At which pressure does the minimum direct gap of RbPbCl3 (cubic perovskite) reach 2.120 eV, within 0.020 eV? Calculations with r2SCAN in VASP answer this. Calculations are available only at the following settings: 0, 0.5, 1 and 2 GPa.

A first run at 0 GPa yields 2.452 eV. Since the first run already sat at one end of the range of settings and its value was too high, the remaining candidates all lie on one side of it. Of these, 1 GPa comes next, and it gives 2.280 eV.

A straight line through the last two runs reaches the target at about 1.93 GPa. The nearest available setting is 2 GPa, which gives 2.116 eV. The result lies within the tolerance, so no further runs are needed.